The target is a band gap of 2.65 eV with a tolerance of 0.20 eV, among 11 crystals that contain oxygen. Calculations use PBEsol+D3 in SIESTA 5.4.2, one candidate at a time.

The mean nearest-neighbour distance of every candidate is known from earlier calculations and listed below.

```
candidate	mean nearest-neighbour distance (Å)
SiGe3O8 (Immm)	1.835
GaCuO2 (R-3m)	1.882
SrCO3 (R-3c)	1.540
LaAuO2 (R-3m)	2.109
SnO2 (P6_422)	1.963
AlAuO2 (P6_3/mmc)	1.964
Mg4Se3O (Pm-3m)	2.621
BeO (P4_2/mnm)	1.611
CO2 (P4_12_12)	1.380
ZnCdSn2O6 (R3)	2.066
SiGeO4 (Cmmm)	1.809
```

Among crystals that contain oxygen, a larger mean nearest-neighbour distance has mostly gone with a smaller band gap in earlier results, and the search uses this.

The first candidate is GaCuO2, with a band gap of 0.93 eV.

To raise the value, the next choice has a smaller mean nearest-neighbour distance: BeO, with 1.611 Å, giving 7.09 eV.

A straight line through the last two results puts the target at a mean nearest-neighbour distance of about 1.806 Å. Of the remaining candidates, SiGeO4 comes nearest (1.809 Å) and gives 2.68 eV.

That matches the target of 2.65 eV, and the search among the crystals stops here.